### Selection by bulk modulus among crystals of space group R3m that contain arsenic

Of 11 crystals of space group R3m that contain arsenic, the one whose bulk modulus equals 40.43 GPa to within 0.90 GPa is to be identified. Calculations are done singly, with PET-OMat-S using UPET. The mean nearest-neighbour distance of each candidate is known from earlier calculations and is listed below.

| candidate | mean nearest-neighbour distance (Å) |
|---|---|
| Ga7As5P2 | 2.442 |
| Ga2In5As3P4 | 2.547 |
| Ga3In4As7 | 2.566 |
| Al4CdAs4S | 2.456 |
| Ga5Sb3AsP | 2.538 |
| K4CdAsP | 2.975 |
| Ga2In2As3N | 2.387 |
| Al4CdAs4Te | 2.524 |
| Ga2In3Sb4As | 2.704 |
| Al4BSb2As3 | 2.432 |
| AlIn4As2P3 | 2.553 |

For crystals of space group R3m that contain arsenic, previous results indicate that the bulk modulus is mostly lower when the mean nearest-neighbour distance is larger. This is used to order the candidates.

The search began with Al4CdAs4Te. Its bulk modulus came out as 59.10 GPa. As the value is too high, the search moved to a larger mean nearest-neighbour distance, choosing Ga2In3Sb4As (2.704 Å). The calculation gave 40.49 GPa. This identifies the crystal in question, and no further candidates were examined.